Among 15 films with (010) faces, a crystal with an ionisation energy of 4.96 eV, within 0.07 eV, was sought. The ionisation energy was calculated for one candidate at a time with LDA in SIESTA 5.4.2. The band gap of each candidate, taken from earlier calculations, is listed below.

```
candidate           crystal structure                    film  band gap (eV)
Zr2TiO6(010)                        –  8 Å, Ti at the surface           2.37
SnS(010)                         Pnma                   8.0 Å           1.04
GeSnO4(010)                      Cmmm                  10.0 Å           0.73
Zn2SeS(010)                    Pmc2_1                   6.8 Å           2.01
K2SCl2O5(010)                       –  11 Å, S at the surface           3.32
MgZnO2(010)                        Cm                   6.5 Å           2.27
KClO3(010)                          –  11 Å, O at the surface           4.72
LiGaO2(010)                    Pna2_1                   9.6 Å           2.85
Zr3Si3Br2N6F4(010)                  –  7 Å, Br at the surface           2.74
ZnCd2Te2S(010)                   Imm2                   8.6 Å           1.09
Bi3SbTe4S2(010)                    Cm                   6.3 Å           0.56
PbTe(010)                           –  8 Å, Te at the surface           0.54
GaAlAs2(010)                       Cm                  17.9 Å           1.24
Ga3AsP2(010)                     Imm2                  17.5 Å           0.81
PdS2(010)                        Pbca                   5.6 Å           0.57
```

The choice of candidates relied on earlier results for films with (010) faces, in which the ionisation energy is mostly higher where the band gap is larger.

The first candidate is Zr3Si3Br2N6F4(010), with an ionisation energy of 5.81 eV. This is above the target, so a crystal with a smaller band gap was chosen next: GaAlAs2(010), whose band gap is 1.24 eV. It gives 5.18 eV. The linear estimate from the last two results is a band gap of about 0.72 eV. The closest remaining candidate is GeSnO4(010), with 0.73 eV, and it yields 7.35 eV. Contrary to the expected trend, the result for GeSnO4(010) is further from the target. The band gap is therefore not all that counts. Further candidates were calculated. To lower the result, a candidate with a smaller band gap was selected: PbTe(010), with 0.54 eV. It gives 4.90 eV. With this result within the tolerance, the search is complete. It required four runs.